Which biaxial strain in the (001) plane brings Fe6CoNi (Amm2) to the wanted density

To find the biaxial strain in the (001) plane at which the density of Fe6CoNi (Amm2) comes to 8.47 g/cm³ (within 0.01 g/cm³), I did a series of PBEsol calculations with VASP 6.6.1. For the setting itself, the options are limited to -0.5, 0, +0.5 and +1 %.

At -0.5 %, the first result was 8.60 g/cm³. With the current value too high, and given that stretching a crystal usually lowers its density, the sensible next step was 0 %. It produced 8.54 g/cm³. A linear estimate from the last two runs gives about +0.58 %. Running at +0.5 %, the nearest setting available, gave 8.49 g/cm³. Right direction, not far enough. Going on to +1 % gave 8.44 g/cm³. Neither of the adjacent settings +0.5 % and +1 % gets within the tolerance, although 8.47 g/cm³ lies between what they give. The best of them is +0.5 %, with 8.49 g/cm³. By linear interpolation the target would be reached at about +0.70 %, which is not one of the available settings.